From 10 crystals that contain phosphorus, a crystal is to be identified whose minimum direct gap is 1.7 eV, within 0.1 eV. The minimum direct gap is obtained one candidate at a time from r2SCAN calculations in VASP. Before these calculations, the structures were relaxed with PBEsol.

Already known for all candidates is the mean atomic mass, listed in the table below.

| candidate | structure | mean atomic mass (u) |
|---|---|---|
| Bi4PIO4 | C2/m | 106 |
| TiCdAsP | R3m | 67 |
| Ca3SbP | Pmm2 | 55 |
| SiP2O7 | P6_3/m | 20 |
| Ga6As5P | P3m1 | 69 |
| CaLiP | P-62m | 26 |
| K3Cu3P2 | R-3m | 46 |
| AlGa4As3P2 | R3m | 59 |
| B8PN7 | Pm | 13 |
| In5SbAs2P2 | Imm2 | 91 |

The choice is guided by earlier results for crystals that contain phosphorus: where the mean atomic mass is higher, the minimum direct gap mostly takes a smaller value.

The search begins with TiCdAsP. Its minimum direct gap is calculated to be 1.4 eV. Since the value is too low, a candidate with a lower mean atomic mass is chosen, namely Ca3SbP (55 u). The calculation gives 0.6 eV. The rule of thumb fails for Ca3SbP, whose result moved away from the target. The mean atomic mass is thus not decisive on its own, and further candidates are calculated. As the value falls short of the target, the next candidate should have a lower mean atomic mass. This is K3Cu3P2, at 46 u, which gives 1.5 eV. As the value falls short of the target, the next candidate should have a lower mean atomic mass. This is CaLiP, at 26 u, which gives 1.7 eV. The result matches the target of 1.7 eV within the tolerance, so this crystal is the one looked for, found after four runs.